**Screening crystals of space group P4/mmm by Debye temperature**

Problem: which of 15 crystals of space group P4/mmm has a Debye temperature of 368.3 K, within 20.0 K? The Debye temperature is calculated with PET-OMat-S in UPET, one candidate at a time.

Given data: the mean nearest-neighbour distance of every candidate, taken from earlier calculations.

```
candidate,mean nearest-neighbour distance (Å)
ZnGeTe2,2.942
MgHgTeSe,2.934
Mn5Mo3,2.551
Mn2CoNi,2.493
TiAlCN,2.112
Mn2HgPb,2.930
AlInPt5,2.616
Al2CoRu,2.531
PdPt,2.791
AgMo3,2.723
V2SiN,2.273
TiAl2Ag,2.813
LaCoNiGe2,2.548
Zr2NiPt,2.824
FeNi6Pt,2.497
```

Guide for the choice: in earlier results for crystals of space group P4/mmm, the Debye temperature is mostly lower where the mean nearest-neighbour distance is larger.

1. Candidate one, AgMo3, has a Debye temperature of 308.1 K.
2. The result lies below the target, so AlInPt5, whose mean nearest-neighbour distance is smaller at 2.616 Å, is tried. It gives 235.8 K.
3. This is a step in the wrong direction: AlInPt5 does not follow the rule of thumb, showing that mean nearest-neighbour distance is not the only factor. The search continues. Since the value is too low, the search moves to a smaller mean nearest-neighbour distance. The choice is Mn2CoNi (2.493 Å), which gives 445.2 K.
4. Drawing a straight line through the last two results gives a mean nearest-neighbour distance of about 2.538 Å for the target. Next, then, is Al2CoRu (2.531 Å), with 541.6 K.
5. The rule of thumb fails for Al2CoRu, whose result moved away from the target. Since mean nearest-neighbour distance does not settle it alone, the search goes on. To bring the value down, Mn5Mo3 is taken next, since its mean nearest-neighbour distance is larger (2.551 Å). The result is 364.3 K.

That matches the target of 368.3 K, and the search stops after five runs.